This entry searches for the biaxial strain in the (0001) plane at which MgZnO2 (R3m) has a density of 4.075 g/cm³, within 0.009 g/cm³. All runs use PBE in VASP 6.6.1. Runs are available only at -1.6, -0.8, 0, +0.8 and +1.6 %.

The first run is at 0 %. It gives 4.114 g/cm³. So far the value is too high. The search moves to +1.6 % because stretching a crystal usually lowers its density. Result: 4.029 g/cm³. By a straight line through the last two results, the target lies near +0.73 %. So the next run is at +0.8 %. It gives 4.071 g/cm³. This meets the target of 4.075 g/cm³. No further runs.